This search looks for a crystal with a volume per atom of 7.54 Å³, within 0.40 Å³, among 10 crystals that contain silicon. Each candidate is calculated separately with r2SCAN+rVV10 as implemented in the unnamed code. The following table lists the mean atomic mass, already known, for each candidate.

| candidate | mean atomic mass (u) |
|---|---|
| SiPbAs2 (R3m) | 96.28 |
| Ni3Si (Cu3Au type) | 51.04 |
| TiSi2C3 (P3m1) | 23.34 |
| TiSi (Cmmm) | 37.98 |
| SiCO4 (Cmmm) | 17.35 |
| HfSiSnC (R3m) | 84.32 |
| Zn2SiSnP4 (I-4) | 50.18 |
| CoNiPdWSi8 (R3m) | 52.71 |
| Ni3RuSi8 (C2/m) | 41.82 |
| ZrNi2Si2 (I4/mmm) | 52.96 |

Among crystals that contain silicon, a higher mean atomic mass has in earlier results mostly gone with a larger volume per atom, and the choice is made accordingly.

For the first candidate, Zn2SiSnP4, the volume per atom comes out as 20.51 Å³.

With the value too high, the next choice is SiCO4, whose mean atomic mass of 17.35 u is lower. The calculation gives 7.44 Å³.

This lies within the tolerance, which identifies this crystal as the one sought.